Suppose we need the mean nearest-neighbour distance of MnFeH2O4 (Pmc2_1) to be 1.3980 Å, within 0.0010 Å. We find the pressure that achieves this by calculating with SevenNet-0 in SevenNet 0.13.0 at one setting after another. The available settings are 0, 2, 4 and 6 GPa. Any answer therefore has to be one of these values.

At 4 GPa, the starting point, the calculation yields 1.3820 Å. The result so far is too low. Since pressure usually brings the atoms closer together, the next setting should lie on the side that corrects this, so we ran 2 GPa, which gave 1.3892 Å. Drawing a straight line through the last two results, we expect the target near -0.4 GPa. We take the closest setting we can, 0 GPa, and get 1.3983 Å. This result meets the target within the tolerance, so we stopped the search at this point.